## Search among crystals of two elements for a given Young's modulus

Which of 12 crystals of two elements comes to a Young's modulus of 224 GPa, within 10 GPa? Calculations with WC in SIESTA 5.4.2, made one candidate at a time, answer this.

I list below the mean nearest-neighbour distance of the candidates, as known from earlier calculations.

```
candidate    structure  mean nearest-neighbour distance (Å)
InP           wurtzite                               2.5603
MgAl3             Cmmm                               2.9230
MgTe         NiAs type                               2.9812
NiO               R-3m                               2.0669
NbC          rock salt                               2.2323
FeSi         CsCl type                               2.3749
NbAs            I4_1md                               2.6194
ZnO          rock salt                               2.1311
NbP             I4_1md                               2.5270
HfN            WC type                               2.2851
Li2La      cubic Laves                               3.1637
Si3Ge            P-4m2                               2.3817
```

In earlier results for crystals of two elements, those with a larger mean nearest-neighbour distance mostly had a lower Young's modulus. I relied on this when choosing the next candidate. I began with HfN, which gave 366 GPa. With the result too high, a larger mean nearest-neighbour distance was called for, and NbAs (2.6194 Å) came next, giving 227 GPa. Its value matches the target of 224 GPa within the tolerance, so this is the crystal I was looking for.